For GaIn3Sb2As2 (Pmm2), the strain along [010] under uniaxial stress is varied until the mean nearest-neighbour distance reaches 2.6898 Å within 0.0004 Å. Each run is a PET-OMat-S calculation in UPET. Results are available for -1, -0.5, 0, +0.5 and +1 %, and nowhere in between.

A first calculation at 0 % yields 2.6886 Å.

So far the result is too low, and stretching a crystal usually moves its atoms apart. This points to +1 % as the next setting. It gives 2.6925 Å.

A linear estimate from the previous two runs gives about +0.31 %. Next comes +0.5 %, the nearest available setting, with 2.6907 Å.

The search ends without a match. Results for the neighbouring settings 0 % and +0.5 % enclose the target of 2.6898 Å, yet both fall outside the tolerance. Of the two, +0.5 % comes closest, at 2.6907 Å. Linear interpolation places the target at about +0.29 %.